Which of the crystals that contain nitrogen has the wanted band gap

Let us find, among 15 crystals that contain nitrogen, one whose band gap is 1.1 eV within 0.1 eV. We calculate the candidates one by one with MS2 in GPAW 26.7.0. For each candidate, the mean nearest-neighbour distance is known from earlier calculations and is shown in the table.

```
candidate          mean nearest-neighbour distance (Å)
GaInN2 (P-4m2)                                    2.03
YN (rock salt)                                    2.44
InN (WC type)                                     2.35
RuWCN (Pmm2)                                      2.16
TaWCN (Pmm2)                                      2.20
ScN (rock salt)                                   2.25
BaHfN2 (P4/nmm)                                   2.23
MoN (WC type)                                     2.17
Zr2CN (P4/mmm)                                    2.31
TiN (rock salt)                                   2.12
LuBe2N2Cl (P-6m2)                                 1.98
BN (wurtzite)                                     1.56
LaBe2N2Cl (P-6m2)                                 2.05
GaAlN2 (P4/mmm)                                   2.08
BC2N (P222_1)                                     1.55
```

To choose the next candidate, we use a trend from earlier results for crystals that contain nitrogen: where the mean nearest-neighbour distance is larger, the band gap is mostly smaller. Our first calculation is for MoN, and it gives a band gap of 0.0 eV. Since the result is too low, LuBe2N2Cl comes next. Its mean nearest-neighbour distance of 1.98 Å is smaller. The calculation gives 1.1 eV. That is close enough. LuBe2N2Cl gives 1.1 eV, and the target of 1.1 eV is met after two runs.